### Finding the strain along [100] under uniaxial stress at which Si3GeO8 (P2/m) reaches a given band gap

The question is at which strain along [100] under uniaxial stress the band gap of Si3GeO8 (P2/m) reaches 3.454 eV, within 0.010 eV. I answered it with PBE calculations in GPAW. The available settings for runs are -3.6, -2.4, -1.2 and 0 %, and no others.

Starting at −3.6 % gives 3.620 eV. With the first run at the limit of the range giving a value that was too high, every remaining setting lies on one side of it. Next in line was −2.4 %, which gave 3.533 eV. The linear estimate from the last two runs is about −1.3 %. The closest setting available is −1.2 %, giving 3.459 eV. This meets the target of 3.454 eV within the tolerance, and the search stops after three runs.